This search looks for the biaxial strain in the (001) plane that brings the band gap of Cs2ZnS2 (Ibam) to 2.606 eV within 0.010 eV, using GPAW 26.7.0 with LDA. You can choose from 0, +1.5, +3 and +4.5 %. Other settings cannot be run.

Running at +3 % first, we obtain 2.509 eV.

Since the result falls short and a single run shows no direction, we check +4.5 % as well. There the value is 2.407 eV.

Going by a straight line through the two latest results, the target should be at roughly +1.6 %. So we take +1.5 %, the nearest available, and obtain 2.607 eV.

This meets the target within the tolerance. The search took three runs in total.